The strain along [11-20] under uniaxial stress at which the band gap of Al2O3 (R3m) reaches 4.083 eV, within 0.006 eV, is sought by calculations with revPBE in Quantum ESPRESSO 7.5. The crystal structures had been relaxed beforehand with PBE. Calculations are available for -1.5, -0.75, 0, +0.75 and +1.5 % only.

The search is started at +0.75 %, which gives 4.100 eV.
As the result is too high and its dependence on the setting is not yet known, 0 % is tried as a second point. It yields 4.131 eV.
The target is estimated at about +1.16 % by a straight line through the last two points. A run at +1.5 %, the nearest available setting, gives 4.069 eV.
No setting meets the target. The neighbouring settings +0.75 % and +1.5 % give results on either side of 4.083 eV, but neither lies within the tolerance. The closer of the two is +1.5 %, with 4.069 eV. Linear interpolation between them reaches the target at about +1.16 %.